### Determination of the biaxial strain in the (111) plane at which SiO2 (Fd-3m) attains a prescribed strain normal to the plane

The biaxial strain in the (111) plane at which the strain normal to the plane of SiO2 (Fd-3m) reaches −0.34 %, within 0.07 %, is determined from calculations with PBEsol in the unnamed code. Runs are possible at -1, -0.5, +0.5 and +1 % only, and no other settings were considered.

At +1 %, a value of −0.73 % is obtained. It is known that a crystal that is stretched in a plane usually gets thinner across it. With the value so far too low, +0.5 % was therefore calculated next, giving −0.37 %. Since the deviation from −0.34 % is within the tolerance, this setting was accepted and the search was terminated after two runs.